**Finding a target Young's modulus among crystals that contain gallium**

Using PET-OMat-S in UPET, the Young's modulus was calculated for one candidate at a time, to find which of 16 crystals that contain gallium reaches 71 GPa, within 5 GPa. For reference, here is the formation energy of every candidate, taken from previous calculations.

```
candidate	formation energy (eV/atom)
AlGaBiSb (P3m1)	-0.0138
Ga2In3As2N3 (Imm2)	-0.0031
AlGa5As6 (C222)	-0.3564
AlGa5Sb6 (R3)	-0.1374
Ga4In4Sb5As3 (Pmm2)	-0.1523
Al4GaIn3 (Pm)	0.1236
Mg2GaAgSe4 (I-42m)	-0.8484
AlGa2SbAs2 (Imm2)	-0.2690
AlGa4As3P2 (I-4m2)	-0.3888
Ga6SbAs5 (Cm)	-0.2806
Al2GaIn2As5 (Imm2)	-0.3410
Ga2Ni3Sn2 (C2/m)	-0.2621
Li4GaBSb2 (R-3m)	0.0044
Sc4GaB2N7 (Cm)	-1.0983
GaAlSb2 (R3m)	-0.1433
YAl2GaN4 (P-42m)	-1.0641
```

Within crystals that contain gallium, the formation energy and the Young's modulus have mostly moved in opposite directions in earlier results: a higher formation energy, a lower Young's modulus. That helps decide where to look.

First in line is Ga2Ni3Sn2. Its Young's modulus is 108 GPa. Too high, so we looked for a higher formation energy. The choice is Al4GaIn3, whose formation energy is 0.1236 eV/atom, and the result is 23 GPa. The last two results, joined by a straight line, suggest a formation energy of about −0.0942 eV/atom. The nearest candidate still available is AlGa5Sb6 at −0.1374 eV/atom. It gives 68 GPa. That settles it. This crystal is the one looked for, after three runs in total.